# Search over strain along [100] under uniaxial stress for a prescribed density of Ga2Tl2Te3Se (Fmm2)

The aim here is to find the strain along [100] under uniaxial stress for which Ga2Tl2Te3Se (Fmm2) has a density of 7.465 g/cm³, to within 0.005 g/cm³. Calculations were carried out with CP2K at the LDA level. Runs are available at -1.5, -0.75, 0, +0.75 and +1.5 % and at no other settings.

A calculation at 0 % gives a value of 7.491 g/cm³.

The value obtained so far is too high. Since stretching a crystal usually lowers its density, the next run was made at +1.5 %, which gives 7.440 g/cm³.

A linear estimate based on the last two points places the target near +0.76 %. We therefore ran at +0.75 %, the closest setting available, and obtained 7.464 g/cm³.

With the target of 7.465 g/cm³ now matched within the tolerance, the search ends after three runs.